### Steering the band gap of Mg2AlAgS4 (I-42m) with the thickness of a film with (100) faces

The band gap of Mg2AlAgS4 (I-42m) should come to 1.611 eV, within 0.007 eV. The question is which thickness of a film with (100) faces achieves this, and PBEsol calculations in the unnamed plane-wave code settle it. Runs were possible at a fixed set of values, namely 5.7, 8.5, 11.3 and 14.2 Å.

At 8.5 Å, the first calculation yields 1.626 eV.

So far the value is too high. To learn which way to move, we also run at 14.2 Å. That gives 1.566 eV.

The target is caught between 8.5 Å and 14.2 Å. So we run at 11.3 Å, inside that range. It yields 1.607 eV.

This result is close enough to the target of 1.611 eV. The search is over after three runs.